I searched for the share of Sb replaced by P at which the mean nearest-neighbour distance of In2SbAs (P3m1) is 2.6910 Å, give or take 0.0060 Å, using PBEsol in the unnamed plane-wave code. Only 0, 33.3, 66.7 and 100 % are available as settings for these runs.

At 66.7 %, the first result was 2.6023 Å.

Since the value was too low and a single run gives no direction, I tried 0 % next and got 2.6869 Å.

Since that falls inside the tolerance, no further runs were needed. In total it took two runs.